# The Young's modulus as a criterion for choosing among crystals that contain aluminium

Among 12 crystals that contain aluminium, one with a Young's modulus of 237 GPa, within 10 GPa, is wanted. Calculations with LDA in VASP 6.6.1 treat one candidate at a time.

Previous calculations supply the formation energy for all candidates. They are listed below.

```json
[
  {"candidate": "Al2AsP", "structure": "Pmn2_1", "formation energy (eV/atom)": -0.5309},
  {"candidate": "Ti2AlMo", "structure": "Heusler", "formation energy (eV/atom)": -0.3292},
  {"candidate": "NbAlPb2O6", "structure": "P4/mmm", "formation energy (eV/atom)": -2.5285},
  {"candidate": "Al2Cd", "structure": "CdI2 type", "formation energy (eV/atom)": 0.0668},
  {"candidate": "AlOs2Mo", "structure": "Heusler", "formation energy (eV/atom)": -0.1371},
  {"candidate": "TiAlNi2", "structure": "Heusler", "formation energy (eV/atom)": -0.6651},
  {"candidate": "Al2InP3", "structure": "P3m1", "formation energy (eV/atom)": -0.4551},
  {"candidate": "V3Al3N8", "structure": "P-6", "formation energy (eV/atom)": -1.1473},
  {"candidate": "AlGaIn2O6", "structure": "R3", "formation energy (eV/atom)": -2.3371},
  {"candidate": "AlCuAu", "structure": "half-Heusler", "formation energy (eV/atom)": -0.1259},
  {"candidate": "AlRu", "structure": "P2_13", "formation energy (eV/atom)": -0.4686},
  {"candidate": "Sc3AlC", "structure": "Pm-3m", "formation energy (eV/atom)": -0.6276}
]
```

Among crystals that contain aluminium, a higher formation energy has in earlier results mostly gone together with a lower Young's modulus. The search draws on this tendency.

The first candidate is Sc3AlC. Its Young's modulus comes out as 214 GPa.

The next candidate, TiAlNi2, has a lower formation energy of -0.6651 eV/atom, since the last result was too low. It gives 196 GPa.

Against the rule of thumb, TiAlNi2 lies further from the target than before. The formation energy is therefore not the only influence. The search goes on. Since the value is too low, the next candidate should have a lower formation energy. For V3Al3N8 (-1.1473 eV/atom), the result is 120 GPa.

With V3Al3N8, the search moves away from the target. The formation energy clearly does not account for everything. We proceed nonetheless. Since the value is too low, the next candidate should have a lower formation energy. For AlGaIn2O6 (-2.3371 eV/atom), the result is 233 GPa.

The result falls within the tolerance around the target. This crystal is therefore the one looked for, found after four runs.